Calculations with PBE in Quantum ESPRESSO 7.5 were used to determine the share of Br replaced by Cl at which the volume per atom of Cd3Br4F2 (I4/mmm) reaches 28.4 Å³, within 0.1 Å³. No settings other than 0, 25, 50, 75 and 100 % were considered in the calculations.

The search is started at 50 %, where 29.7 Å³ is obtained.

The value is too high. Since one run does not show which way to go, a second run is made at 75 %. It gives 29.0 Å³.

By a linear estimate from the last two runs, the target lies at about 96 %. The run is made at the nearest available setting, 100 %, and gives 28.4 Å³.

The target 28.4 Å³ is thereby reached within the tolerance, and no further runs were made.